Finding a crystal with a set lattice parameter a among crystals with the fluorite structure

This search asks which of 12 crystals with the fluorite structure has a lattice parameter a of 5.534 Å, within 0.070 Å. We calculate the lattice parameter a with MACE-MPA-0 in MACE, one candidate at a time.

The mean atomic mass is available in advance for every candidate and appears in the table below.

```
candidate,mean atomic mass (u)
PtSn2,144.2
SrF2,41.9
CdF2,50.1
IrO2,74.7
CoSi2,38.4
SiGe2,57.8
NiPt2,149.6
TiCl2,39.6
TiF2,28.6
VO2,27.6
HfS2,80.9
AuBi2,205.0
```

For crystals with the fluorite structure, earlier results link a higher mean atomic mass to a larger lattice parameter a in most cases, and the choice of the next candidate follows this trend.

NiPt2 comes first and gives a lattice parameter a of 5.772 Å. Too high, so we choose PtSn2, whose mean atomic mass is lower at 144.2 u. Its result is 6.560 Å. The result for PtSn2 moves away from the target, against the rule of thumb, so the mean atomic mass is not all that counts. To bring the value down, the next candidate is CdF2, with a lower mean atomic mass of 50.1 u. It gives 5.493 Å. With this result inside the tolerance, the search is complete.